### Finding the pressure that gives CoSbS (Pmn2_1) a chosen density

We look for the pressure at which the density of CoSbS (Pmn2_1) reaches 7.488 g/cm³ within 0.020 g/cm³, and answer this with PBEsol calculations in VASP. Only the settings 0, 2.5, 5 and 7.5 GPa are open to calculation.

At 0 GPa, the first run yields 7.164 g/cm³. So far the result is too low, and pressure raises the density. The search therefore continues with 2.5 GPa and obtains 7.297 g/cm³. Drawing a straight line through the last two results, we expect the target at about 6.1 GPa. The nearest setting, 5 GPa, yields 7.421 g/cm³. A linear estimate from the last two runs places the target near 6.4 GPa. We run at 7.5 GPa, the closest setting available, and obtain 7.538 g/cm³. The target of 7.488 g/cm³ lies between the results for 5 GPa and 7.5 GPa, two neighbouring settings, but neither result falls within the tolerance. The closer of the two is 7.5 GPa, with 7.538 g/cm³. A straight line between both results reaches the target at about 6.4 GPa.

The following table summarises all of these runs in the sequence in which they are carried out.

```
pressure (GPa)  density (g/cm³)
0                         7.164
2.5                       7.297
5                         7.421
7.5                       7.538
```